**Choosing the biaxial strain in the (001) plane at which MnO2 (rutile) attains a required mean nearest-neighbour distance**

We want the biaxial strain in the (001) plane at which MnO2 (rutile) has a mean nearest-neighbour distance of 1.8521 Å, within 0.0006 Å. To find it, runs are made with PBEsol in the unnamed code. A run may be requested at -1.5, -1, -0.5 and 0 %, but not at any other setting.

A first calculation at 0 % yields 1.8646 Å. The current value is too high. It is known that stretching a crystal usually moves its atoms apart, so the appropriate next step is −0.5 %, for which the value is 1.8637 Å. The last step went the right way but not far enough, so the next run is at −1 %, further on. It gives 1.8595 Å. A linear estimate from the last two runs puts the target at roughly −1.88 %. We therefore run at −1.5 %, the closest available setting, and obtain 1.8518 Å. This is within the tolerance of the target, and the search is complete.